Which of 10 crystals of four elements has an elastic constant C13 of 127.8 GPa, within 5.0 GPa, is examined here with MACE-MPA-0 in MACE, the elastic constant C13 being calculated for one candidate at a time.

Values of the volume per atom are available from earlier calculations for all candidates and are collected in the table below.

| candidate | structure | volume per atom (Å³) |
|---|---|---|
| TiNb2GeC4 | P3m1 | 13.135 |
| LaRuBi2O6 | R3 | 15.358 |
| Ti3Pt3Si2Ge | P-6 | 15.219 |
| Mn2FeNi4Pt | P4mm | 12.056 |
| ZrHgSeO2 | P4/mmm | 19.332 |
| CaLu2ZrCu4 | R-3m | 19.762 |
| Al2Ga3InN6 | P-4m2 | 11.950 |
| ZnAlAsSe | R3m | 23.500 |
| Ga2HgPb2O6 | R-3m | 17.655 |
| Mg2Cd4Se3S3 | P3m1 | 27.235 |

For crystals of four elements, it is known from earlier results that the elastic constant C13 is mostly lower where the volume per atom is larger. This relation served as a guide in the search.

The first crystal examined is ZrHgSeO2, and its elastic constant C13 is 26.6 GPa. The result lies below the target. Accordingly, Al2Ga3InN6, whose volume per atom of 11.950 Å³ is smaller, is calculated next and gives 128.0 GPa. The target of 127.8 GPa is reached within the tolerance, and the search was completed after two runs with this crystal.